**Biaxial strain in the (0001) plane as a control of the volume per atom in LiAlO2 (R-3m)**

At which biaxial strain in the (0001) plane does the volume per atom of LiAlO2 (R-3m) come to 8.397 Å³, within 0.020 Å³? We answer this with PBE calculations in VASP 6.6.1. Calculations are available only at -1, 0, +1 and +2 %.

The calculation at 0 %, the starting point, gives 8.258 Å³. The value so far is too low. Since stretching a crystal usually gives it more volume, the next run used +2 %, which gave 8.554 Å³. From the last two runs, a linear estimate puts the target at about +0.9 %. The closest available setting is +1 %, which gives 8.405 Å³. This value falls within the tolerance, and no further runs are needed.

All runs are collected in the table below, in the order of execution.

```
strain (%)	volume per atom (Å³)
0	8.258
2	8.554
1	8.405
```